Target: a minimum direct gap of 0.833 eV for Zr4Se3S5 (single layer), within 0.020 eV. The biaxial strain in its plane is varied, and each run is calculated with PBE in FLEUR. Structural relaxation preceded these calculations and was done with PBEsol. Calculations are available only at 0, +0.8, +1.6 and +3.2 %.

We start at 0 % and obtain 0.724 eV. With the value of the first run too low at the extreme setting, the search can proceed in one direction only. It continues with +1.6 %, giving 0.916 eV.

A linear estimate from the last two runs gives about +0.91 %. The closest setting available is +0.8 %, which yields 0.823 eV. The result meets the target of 0.833 eV within tolerance, so the search stops here, after three runs.